We determine the biaxial strain in its plane at which the mean nearest-neighbour distance of NbSe2 (single layer) reaches 2.609 Å within 0.001 Å, using PBE calculations in Quantum ESPRESSO. The accessible settings are limited to -1.5, -0.75, 0, +0.75 and +1.5 %.

Starting from 0 %, the result is 2.615 Å. Because stretching a crystal usually moves its atoms apart, a result that is too high points to −0.75 % as the next setting. This run gives 2.609 Å. The result agrees with the target of 2.609 Å within the tolerance, and the search is complete.